Tuning the volume per atom of Ni3Sn2S2 (R-3m) by varying the share of Ni replaced by Co

We look for the share of Ni replaced by Co that brings the volume per atom of Ni3Sn2S2 (R-3m) to 15.18 Å³, with a tolerance of 0.04 Å³, using PBEsol calculations in VASP. Calculations can only be run at the following settings: 0, 33.3, 66.7 and 100 %.

We start at 0 %, which gives 15.80 Å³. At the extreme setting the value is too high. With no setting further out to try, the search has to continue on the opposite side, and 66.7 % is the next candidate. Its result is 15.19 Å³. The target of 15.18 Å³ is met within the tolerance, and the search ends here.